Among 15 crystals that contain tantalum, a crystal is sought whose volume per atom is 11.077 Å³ ± 0.300 Å³. Candidates are calculated one by one with PBE in VASP 6.6.1. The mean atomic mass of each candidate, known beforehand, is given in the table.

| candidate | structure | mean atomic mass (u) |
|---|---|---|
| TaVN2 | Imm2 | 64.98 |
| TaW7 | Pm-3 | 183.48 |
| TaNb2P3 | Fdd2 | 76.61 |
| Hf3TaFe8 | P3m1 | 96.93 |
| Ta2Ag | CdI2 type | 156.59 |
| Ta3NbSi4 | Pmm2 | 93.51 |
| TaVN2 | P-6m2 | 64.98 |
| HfTaN2 | Pmmn | 96.86 |
| ZrTa2C3 | P-3m1 | 81.53 |
| HfTaNb2N4 | C2/m | 75.16 |
| Sr2TaAlO6 | P4/mmm | 47.92 |
| Ti3TaSi3Ge | Pm | 60.18 |
| TaAl | WC type | 103.97 |
| TaRu2Sn | Heusler | 125.45 |
| TaNbSe5 | Cmcm | 95.53 |

The choice is guided by earlier results for crystals that contain tantalum, in which a higher mean atomic mass was mostly accompanied by a larger volume per atom.

Starting with TaVN2 (P-6m2), the calculated volume per atom is 9.882 Å³.

Too low. Next: HfTaNb2N4, with a higher mean atomic mass (75.16 u). Result: 11.067 Å³.

This is the crystal sought. The search is complete after two runs.